We seek the thickness of a film with (100) faces at which the band gap of GeO2 (P4_2/mnm) reaches 2.144 eV within 0.030 eV, using calculations with PBEsol in GPAW. Runs exist for 4.4, 6.6, 8.8 and 11.1 Å and for no other setting.

A first run at 11.1 Å gives 1.976 eV. The first run, at the limit of the available settings, gave too low a value. Only the settings on one side are left, and 6.6 Å is tried next: 2.289 eV. Between 6.6 Å and 11.1 Å the result must pass the target, so we run at 8.8 Å in between, obtaining 2.130 eV. This lies within tolerance, so the search stops after three runs.